Which of the crystals of space group R-3m that contain fluorine reaches the wanted minimum direct gap

The question here is which of 8 crystals of space group R-3m that contain fluorine has a minimum direct gap of 9.841 eV, within 0.200 eV. The minimum direct gap was calculated with G0W0@PBEsol in VASP, for one candidate at a time. We did not relax the structures again. They had already been relaxed with PBEsol. Before the search, the mean atomic mass of each candidate was already available. It is listed below.

| candidate | mean atomic mass (u) |
|---|---|
| LiAgF2 | 38 |
| LiHF2 | 11 |
| SrMgF4 | 31 |
| SrCaF4 | 34 |
| SrCdF4 | 46 |
| LaOF | 58 |
| YOF | 41 |
| NaHF2 | 15 |

Earlier results for crystals of space group R-3m that contain fluorine show that those with a higher mean atomic mass mostly have a smaller minimum direct gap. We use this to guide the choice of candidates.

1. A first calculation for YOF gives 7.220 eV.
2. Too low a value calls for a lower mean atomic mass. The next candidate is SrMgF4, at 31 u, and it gives 9.936 eV.

This crystal satisfies the target of 9.841 eV, which ends the search.